The share of Zn replaced by Cd at which the mean nearest-neighbour distance of ZnSe (P6_222) attains 2.5049 Å, to within 0.0090 Å, is to be determined. For this purpose, calculations are carried out with HSE06 using the unnamed code. The settings open to calculation are restricted to 0, 33.3, 66.7, 83.3 and 100 %.

The search is begun at 100 %, where 2.6862 Å is obtained.

A value that is too high was obtained in the first run, which used the end point of the range of settings. The remaining settings all lie on one side of it, and 83.3 % is taken next. It gives 2.6245 Å.

A linear estimate from the last two runs places the target at about 51 %. The run is therefore made at 66.7 %, the nearest available setting, and yields 2.5933 Å.

From a straight line through the two most recent results, the target is expected at about 20 %. At 33.3 %, the closest setting available, 2.5336 Å is obtained.

The direction of the last step was correct, but its size was too small. At 0 %, further along, 2.5046 Å is obtained.

This is within the tolerance, and the search ends.

The setting at which exactly 2.5049 Å would be reached is estimated by interpolation between the runs as about 0.3 %.